Among 12 crystals of space group R3m I want to find one with an electronic permittivity of 4.2, within 0.2. The electronic permittivity is computed with PBE in VASP for one candidate after another. From earlier calculations I already know the band gap of each candidate:

<table>
<tr><th>candidate</th><th>band gap (eV)</th></tr>
<tr><td>K2ZrAlBO6</td><td>3.46</td></tr>
<tr><td>MgGaInO4</td><td>1.93</td></tr>
<tr><td>KIO3</td><td>2.55</td></tr>
<tr><td>MgSiN2</td><td>1.44</td></tr>
<tr><td>Al2CS</td><td>0.92</td></tr>
<tr><td>MgAlGaO4</td><td>2.77</td></tr>
<tr><td>Na2ZrAlBO6</td><td>3.01</td></tr>
<tr><td>Sc2AlGaN4</td><td>0.74</td></tr>
<tr><td>MgHfTiPbO6</td><td>2.70</td></tr>
<tr><td>Al4AsP3</td><td>1.35</td></tr>
<tr><td>Li2ZrAlBO6</td><td>3.14</td></tr>
<tr><td>SrTiSnPbO6</td><td>2.82</td></tr>
</table>

Within crystals of space group R3m, earlier results point to a trend: the band gap and the electronic permittivity mostly move in opposite directions. I choose the next candidate with this in mind.

I start with Al2CS, whose electronic permittivity comes out at 7.0.

Since the value lies above the target, I choose a crystal with a larger band gap. This is MgGaInO4 (1.93 eV), which gives 4.1.

That meets the target 4.2 within the tolerance, so the search ends with this crystal.